## Screening crystals that contain oxygen by volume per atom

Using AM05 in VASP, we calculate the volume per atom of 11 crystals that contain oxygen one at a time until one comes to 14.322 Å³, within 0.200 Å³.

For every candidate we already know the mean atomic mass, given in the following table.

```
candidate   structure  mean atomic mass (u)
Sr2ZrTiO6        P4mm                  41.0
La3ZrO          Pm-3m                 104.8
Ba2TaBiO6       Fm-3m                  76.1
LaAlGa2O6          R3                  40.1
TiSiO4           Cmmm                  23.3
BaSrZr2O6        Pmm2                  50.3
GaPb2SbO6      P4/mmm                  70.2
La3YO6           P3m1                  60.2
Sr2MgWO6        Fm-3m                  47.9
BaZrTiSnO6       P4mm                  49.1
ScTaPb2O6       Fm-3m                  73.6
```

Previous results for crystals that contain oxygen point to a simple trend, in which those with a higher mean atomic mass mostly also have a larger volume per atom. The choice of candidates follows this trend.

Starting with Sr2ZrTiO6, we get 13.141 Å³.

Too low, so we move to a higher mean atomic mass and try Sr2MgWO6 (47.9 u). Its result is 12.399 Å³.

Sr2MgWO6 takes us further from the target, which the rule of thumb does not predict. The mean atomic mass alone does not decide the outcome, so the search goes on. To bring the result up, we choose La3YO6, whose mean atomic mass is higher at 60.2 u. The calculation gives 15.361 Å³.

The straight line through the last two results meets the target at a mean atomic mass of about 55.9 u, so BaSrZr2O6, with 50.3 u, comes next. It gives 14.457 Å³.

This is the crystal we were looking for, and the search ends here.